Finding the share of Ir replaced by Rh that gives AlIr (CsCl type) the wanted Debye temperature

Our question is this: which share of Ir replaced by Rh brings the Debye temperature of AlIr (CsCl type) to 451.7 K, to within 4.0 K? To find out, we run calculations with PET-OMAD-S in UPET. For this question, the runs are limited to 0, 25, 50, 75 and 100 %. Other settings cannot be computed here.

Our first run is at 50 %. It gives 439.1 K. Too low. To see which way the value moves, we need a second run, this time at 0 %. It gives 404.1 K.

With a straight line through the two latest results, we expect the target near 68 %. The nearest setting we have is 75 %, and there we get 461.4 K. So the search ends without a match. The target, 451.7 K, lies between the results of the neighbouring settings 50 % and 75 %, and neither is close enough. Of the two, 75 % comes closest with 461.4 K. If we join the two results with a straight line, it crosses the target at about 64 %.

Here are all the runs from this walkthrough, shown in the order we ran them.

```
share replaced (%)  elastic Debye temperature (K)
50                                          439.1
0                                           404.1
75                                          461.4
```